Here we look for a crystal with a defect formation energy of 6.5 eV, within 0.1 eV, among 11 oxygen vacancies. One candidate at a time is calculated with PBEsol using VASP.

Since the maximum shift of a host atom of each candidate was calculated earlier, we can list it right away:

```
candidate     crystal structure                                                    defect  max. shift of a host atom (Å)
Fe3PO7                      R3m                 O vacancy (3-fold site), cell of 32 atoms                           0.75
Li3VCo2O6                  C2/m  O vacancy (next to 1 Co, 3 Li and 2 V), cell of 23 atoms                           0.14
AlGa3GeO8                    Cm                 O vacancy (site 4 of 8), cell of 25 atoms                           0.33
K3Ta2NbB2O12               Amm2                 O vacancy (site 4 of 7), cell of 39 atoms                           0.20
ScAl2GaO6                    R3                 O vacancy (site 1 of 2), cell of 39 atoms                           0.22
HfTiO4                     P2_1                 O vacancy (site 1 of 4), cell of 23 atoms                           0.14
BaTiO3                     Amm2                O vacancy (next to 1 Ti), cell of 29 atoms                           0.26
CdCO3                      R-3c                               O vacancy, cell of 29 atoms                           0.57
HfTiAl4O10                 Amm2       O vacancy (next to 3 Al and 1 Ti), cell of 47 atoms                           0.07
Mg3ZnO4                    Pmmm                 O vacancy (site 2 of 3), cell of 31 atoms                           0.28
NaRhO2                     R-3m                               O vacancy, cell of 27 atoms                           0.09
```

For oxygen vacancies, earlier results show a common pattern: when the maximum shift of a host atom is larger, the defect formation energy is mostly lower. Let's use that to pick candidates.

We begin with the O vacancy in Fe3PO7. Its calculated defect formation energy is 2.7 eV. This is too low, so a crystal with a smaller maximum shift of a host atom is taken next: the O vacancy in Li3VCo2O6, with 0.14 Å. It gives 4.4 eV. That falls short, so the next candidate is the O vacancy in HfTiAl4O10, with a smaller maximum shift of a host atom of 0.07 Å. Its result is 6.5 eV. Here the O vacancy in HfTiAl4O10 reaches 6.5 eV and meets the target. In total, three runs were needed.